Setting the pressure to reach a chosen band gap in CaCu2O2 (I4_1/amd)

At which pressure does the band gap of CaCu2O2 (I4_1/amd) come to 1.22 eV? We accept results within 0.03 eV. The calculations use PBE in Quantum ESPRESSO 7.5. The runs are limited to 0, 5, 10, 15 and 20 GPa.

At 0 GPa, the first run gives 1.53 eV. The search started at one end of the range, and the result was too high. That leaves only the settings on one side. I chose 5 GPa for the next run. The result was 1.31 eV. The last change was in the right direction. It was not enough, so we go on to 15 GPa. This gives 1.05 eV. Fitting a straight line to the last two runs, we expect the target at about 8.5 GPa. We run at 10 GPa, as close as we can get. The result is 1.16 eV. The search ends without a match. The target is 1.22 eV. The results for 5 GPa and 10 GPa lie on either side of it, but neither is close enough. The best is 10 GPa, which gave 1.16 eV. Linear interpolation puts the target at about 8.0 GPa.